Setting the mean nearest-neighbour distance of Al5NiCuPt2 (P3m1) by varying the strain along [0001] under uniaxial stress

Calculations with PET-MAD-S 1.6 in UPET 0.3.1 are used to find the strain along [0001] under uniaxial stress at which the mean nearest-neighbour distance of Al5NiCuPt2 (P3m1) equals 2.477 Å within 0.001 Å. Only the settings -1.5, -0.75, 0, +0.75 and +1.5 % are available for calculation, and no values in between can be run.

At -1.5 %, the first calculation gives 2.468 Å. It is known that stretching a crystal usually moves its atoms apart. Because the current value is too low, the next run used -0.75 % and obtained 2.470 Å. A linear estimate puts the target at roughly +1.87 %, so the next run is at +1.5 %, the closest setting. It gives 2.477 Å. This is within the tolerance. The search is complete after three runs.